The aim is to find, among 10 crystals that contain arsenic, one with a minimum direct gap of 1.39 eV within 0.04 eV. Candidates are calculated one at a time with HSE06 in VASP 6.6.1. Before these calculations, the structures were relaxed with r2SCAN, which is not the method used here.

Known values of the mean atomic mass for the candidates are as follows.

```
candidate           mean atomic mass (u)
Zn2Sn2SbAsP2 (P1)                  78.35
Ga2BAs2P (Imm2)                    55.18
In2CdGeAs4 (I-42m)                 89.30
GaInAsP (Pmm2)                     72.61
AlIn3AsP3 (P3m1)                   67.41
Zn3As2 (P4_2/nmc)                  69.20
AlGa3SbAs3 (Cm)                    72.83
In2CuAsS2 (I-4m2)                  72.04
GaIn4As5 (Imm2)                    90.36
In4SbAs3 (Cm)                     100.73
```

Previous calculations on crystals that contain arsenic show a tendency for the minimum direct gap to be smaller when the mean atomic mass is higher, and this informs the selection.

Starting with AlGa3SbAs3, the result is 1.18 eV. As the value is below the target, AlIn3AsP3 is tried next, having a lower mean atomic mass (67.41 u). It yields 1.41 eV. This crystal is the one sought, and the search ends here.